### Search among crystals of space group P3m1 for a given Debye temperature

Task: among 11 crystals of space group P3m1, find one with a Debye temperature of 152 K ± 20 K. Candidates are calculated one by one with PET-OMat-S in UPET 0.3.1.

For reference, the mean nearest-neighbour distance of each candidate, known from previous calculations, is tabulated here.

```
candidate    mean nearest-neighbour distance (Å)
NbMoCN                                    2.2059
FeCo2Ni                                   2.4726
Mg2HgTe2S                                 2.6610
HfMoN2                                    2.2327
Ta2Nb2CN3                                 2.2115
FeNiPt2                                   2.5564
Mn2SeS                                    2.4744
HfNbAlN3                                  2.1314
Mg2Zn4Te3S3                               2.4624
Sn2PbTe2Se                                3.0940
Co3SiGe                                   2.3208
```

For crystals of space group P3m1, a larger mean nearest-neighbour distance has mostly been found together with a lower Debye temperature in earlier results. The next candidate was selected on this basis.

For FeCo2Ni, taken first, the Debye temperature is found to be 423 K.

Since the result is too high, Mg2HgTe2S follows, its mean nearest-neighbour distance being larger at 2.6610 Å. It gives 184 K.

Above target, hence a candidate with a larger mean nearest-neighbour distance: Sn2PbTe2Se (mean nearest-neighbour distance 3.0940 Å) gives 149 K.

This crystal is the one sought, and the search ends here.